## Finding the strain along [111] under uniaxial stress that gives CoSi2 (fluorite) a chosen mean nearest-neighbour distance

The aim is to find the strain along [111] under uniaxial stress at which CoSi2 (fluorite) has a mean nearest-neighbour distance of 2.311 Å, within 0.002 Å. Each run is an rVV10 calculation in VASP. A run can be set up at -3, -2, -1 and 0 %, but not at any other setting.

The search starts at -1 %. The result is 2.322 Å. The current result is too high, and stretching a crystal usually moves its atoms apart. The search therefore continues with -3 %, which gives 2.301 Å. A straight line through the last two points crosses the target at about -2.0 %. Of the available settings, -2 % is nearest. It gives 2.311 Å. This result is close enough to the target, so no further run is needed.